Which of the films with (11-20) faces has the wanted ionisation energy?

The task is to find, among 12 films with (11-20) faces, a crystal whose ionisation energy is 7.4 eV to within 0.1 eV. I run HSE06 calculations in VASP 6.6.1 for one candidate after another. Before these calculations, I relaxed the crystal structures with PBEsol. From earlier calculations I already know the band gap of each candidate:

| candidate | crystal structure | film | band gap (eV) |
|---|---|---|---|
| ZnHgSeS(11-20) | P3m1 | 8.0 Å | 2.198 |
| MgZnO2(11-20) | P3m1 | 9.8 Å | 3.766 |
| MgS2(11-20) | R-3m | 9.8 Å | 2.174 |
| MgCdSeS(11-20) | R3m | 8.3 Å | 3.238 |
| LiNbO3(11-20) | R3c | 5.1 Å | 4.995 |
| TiSiC2(11-20) | R3m | 6.3 Å | 1.577 |
| Al3Sb2As(11-20) | P3m1 | 6.4 Å | 0.603 |
| B2PN(11-20) | R3m | 7.2 Å | 1.048 |
| SiGe3(11-20) | P3m1 | 9.9 Å, H-capped | 1.799 |
| Ge2SnS3(11-20) | P3m1 | 7.7 Å | 1.406 |
| MgSnO3(11-20) | R-3 | 10.6 Å | 2.871 |
| Ge3TeSeS(11-20) | P3m1 | 7.9 Å | 1.110 |

Earlier results on films with (11-20) faces link a larger band gap to a higher ionisation energy in most cases, and I rely on that when picking candidates.

The first candidate is MgZnO2(11-20). Its ionisation energy comes out as 6.9 eV. To bring the value up, I go to a crystal with a larger band gap: LiNbO3(11-20) (4.995 eV). It gives 7.4 eV. This crystal meets the requirement, so no further candidates need to be checked.